Finding the pressure that gives YNbO4 (P2_1) a chosen lattice parameter a

This page records a search for the pressure at which the lattice parameter a of YNbO4 (P2_1) comes to 5.1251 Å, with a tolerance of 0.0040 Å. All runs use PBEsol in Quantum ESPRESSO 7.5. We can run calculations at 0, 1.5, 3 and 6 GPa and at no other settings.

The search begins with a run at 6 GPa, giving 5.0846 Å. As pressure usually shortens the lattice parameters, and the result so far is too low, 3 GPa is tried next. It yields 5.1230 Å. That is within the tolerance, and the search is complete.